**Finding the biaxial strain in the (001) plane that gives Fe3Ni2 (P4/mmm) a target volume per atom**

Target: a volume per atom of 11.17 Å³ for Fe3Ni2 (P4/mmm), within 0.03 Å³. Setting varied: biaxial strain in the (001) plane. Each run is calculated with PET-OMat-S in UPET. Calculations can be performed at -2.4, -1.2, 0, +1.2 and +2.4 % only.

The search starts at +2.4 %, where the result is 11.57 Å³. +1.2 % is chosen next because the value is too high and stretching a crystal usually gives it more volume. The calculation returns 11.45 Å³. The linear estimate from the last two runs is about -1.6 %. The run at -1.2 %, the closest available setting, gives 11.18 Å³. With this result inside the tolerance, the workflow finishes after three runs.